At what strain along [0001] under uniaxial stress does the lattice thermal conductivity at 300 K of SiC (P6_3mc) come to 372 W/(m K), within 4 W/(m K)? This is settled by calculations with PBEsol in VASP 6.6.1. No settings other than -1.5, 0, +1.5 and +3 % were accessible to the calculations.

A first calculation at +1.5 % gives 331 W/(m K). With the value too low and only one run so far, a second run at +3 % is needed. It yields 292 W/(m K). Drawn through the last two runs, a straight line meets the target at about -0.1 %. The next run is at 0 %, the nearest setting, and gives 362 W/(m K). Since the last step fell short in the right direction, the next run goes on to -1.5 % and gives 381 W/(m K). Between the neighbouring settings -1.5 % and 0 % the value passes through the target of 372 W/(m K), but neither result is within the tolerance. Of the two, -1.5 % comes closest, with 381 W/(m K). Interpolating linearly, the target would be reached near -0.8 %.

The runs described above are listed below in the order in which they were made.

\begin{tabular}{lr}
\hline
strain (\%) & lattice thermal conductivity at 300 K (W/(m K)) \\
\hline
1.5 & 331 \\
3 & 292 \\
0 & 362 \\
-1.5 & 381 \\
\hline
\end{tabular}